# Determination of the strain along [010] under uniaxial stress that yields a prescribed mean nearest-neighbour distance in TiW (Cmmm)

A sequence of runs with PET-MAD-S 1.6 in UPET is carried out to identify the strain along [010] under uniaxial stress at which the mean nearest-neighbour distance of TiW (Cmmm) equals 2.7359 Å within 0.0020 Å. The settings considered here are restricted to -3, -1.5, 0, +1.5 and +3 %.

Starting at 0 %, the calculation gives 2.7246 Å.
Since the value is too low and the direction of change is not yet known, a second calculation is carried out at -3 %, yielding 2.7486 Å.
A linear estimate from the last two runs places the target near -1.4 %. The closest setting available is -1.5 %, and it yields 2.7362 Å.
This lies within the tolerance, and the search was concluded after three runs.